At which share of Cu replaced by Au does YCu (CsCl type) reach a Grüneisen parameter of 2.1, within 0.1? We answer that by running PET-OMAD-S calculations in UPET 0.3.1. We can only run it at 0, 33.3, 66.7 and 100 %, so those are the settings to pick from.

At 33.3 %, the result is 1.6. The value is below the target, but one run doesn't tell us which way to move. At 100 % we get 2.1. This result meets the target within the tolerance, and with two runs made, we're finished.